Among crystals of space group I-4, a crystal with the wanted lattice parameter a

Which of 11 crystals of space group I-4 has a lattice parameter a of 5.68 Å, within 0.05 Å? The lattice parameter a is calculated with LAK in VASP 6.6.1, one candidate at a time.

For every candidate, the mean atomic mass is known in advance. The values are as follows.

| candidate | mean atomic mass (u) |
|---|---|
| AlGaCdSe4 | 75.00 |
| Ga2CdSe4 | 81.11 |
| BeTeO4 | 33.43 |
| BeSO4 | 17.51 |
| BaSrAgSbO6 | 55.06 |
| Ba2WTeO8 | 59.51 |
| Al2CdSe4 | 68.89 |
| LiLaMo2O8 | 38.81 |
| BeSeO4 | 25.33 |
| WPb2TeO8 | 71.15 |
| LiAgB2S4 | 33.08 |

Earlier results for crystals of space group I-4 show that those with a higher mean atomic mass mostly have a larger lattice parameter a. This guides the choice of the next candidate.

AlGaCdSe4 is calculated first. Its lattice parameter a is 5.92 Å.

The result lies above the target. The next candidate therefore has a lower mean atomic mass: Al2CdSe4, at 68.89 u, which gives 5.91 Å.

This is too high, so a crystal with a lower mean atomic mass is next: Ba2WTeO8, whose mean atomic mass is 59.51 u. It gives 5.71 Å.

The crystal therefore meets the condition, and no further candidates need to be checked.